We determine the thickness of a film with (100) faces at which the surface energy of NiGe (Pnma) reaches 2.067 J/m² to within 0.006 J/m², using PBEsol calculations in GPAW. Runs are available exclusively at 5.3, 8, 10.7 and 13.3 Å, and no intermediate settings were examined.

The first calculation, at 10.7 Å, gives 2.050 J/m². This falls short of the target, and a single run does not indicate the direction of change, so a second run is performed at 13.3 Å, giving 2.064 J/m². This value meets the target within the tolerance, and no further calculations are required.